This example shows how to search for the share of C replaced by Sn that brings the lattice parameter a of C (diamond) to 3.696 Å, within 0.200 Å. Each run is an r2SCAN calculation in VASP. Runs are possible at 0, 12.5, 50, 87.5 and 100 %, and at no other settings in between or beyond these.

We begin at 12.5 %, which gives 4.016 Å. We are above the target, and we cannot tell from one result which way to go. A run at 87.5 % gives 6.196 Å. If we draw a straight line through the last two results, it meets the target at roughly 1 %. We therefore run at 0 %, the closest available setting, and get 3.563 Å. That is close enough to the target of 3.696 Å, and we can stop.